Finding the pressure at which ScAs (rock salt) has the desired mean nearest-neighbour distance

Calculations with PBEsol, run in the unnamed code, are used to find the pressure that gives ScAs (rock salt) a mean nearest-neighbour distance of 2.7051 Å within 0.0030 Å. Only the settings 0, 2, 4 and 8 GPa are available for runs.

Starting at 4 GPa, the result is 2.6696 Å. As pressure usually brings the atoms closer together, and the present result is too low, the setting 0 GPa lies on the appropriate side. Its run gives 2.7053 Å. This value meets the tolerance, and no further runs are needed.